Screening of crystals that contain iodine for a chosen bulk modulus

Among 9 crystals that contain iodine, one with a bulk modulus of 10 GPa is sought. The tolerance is 1 GPa. Calculations use PET-OMAD-S in UPET 0.3.1 and cover one candidate per run. The formation energy of each candidate is known from earlier calculations. The values are listed below.

| candidate | formation energy (eV/atom) |
|---|---|
| MgZr2IN3 (P4/mmm) | -1.3901 |
| Ag3AuHg4Te4I4 (Pm) | -0.1886 |
| Cs3Rb2I3Br2 (I4/mmm) | -1.7236 |
| CsHgIBr2 (P4/mmm) | -1.0531 |
| K2IBr (P4/mmm) | -1.6972 |
| Na4ICl3 (Pm-3m) | -1.6689 |
| K4H3I (Pm-3m) | -0.4414 |
| Cs2RbI3 (P-3m1) | -1.6374 |
| Li4H3I (Pm-3m) | -0.3382 |

Guide for the search: earlier results for crystals that contain iodine. In these, the bulk modulus is mostly higher where the formation energy is higher. First, Li4H3I is tried. Its bulk modulus is 31 GPa. The last result is too high. A crystal with a lower formation energy is next. This is CsHgIBr2, with a formation energy of -1.0531 eV/atom. It gives 25 GPa. Too high. The next pick is MgZr2IN3, whose formation energy is lower, at -1.3901 eV/atom. It gives 110 GPa. Against expectation, MgZr2IN3 moved the result away from the target. The formation energy does not explain everything. Since the value is too high, Cs3Rb2I3Br2 follows. Its formation energy of -1.7236 eV/atom is lower. The calculation gives 10 GPa. The condition is fulfilled by this crystal. No further candidates are examined.